Calculations with LDA in GPAW are used to find the biaxial strain in the (0001) plane at which CuAg5Sn6 (P-3m1) has a volume per atom of 20.65 Å³, within 0.02 Å³. Runs are restricted to -1.5, -1, -0.5 and 0 %.

A value of 20.92 Å³ results from the initial run at 0 %. The value obtained so far is too high. Since stretching a crystal usually gives it more volume, -1 % was run next, and 20.65 Å³ was obtained. With this, 20.65 Å³ is reached within the tolerance, and no further setting is tried.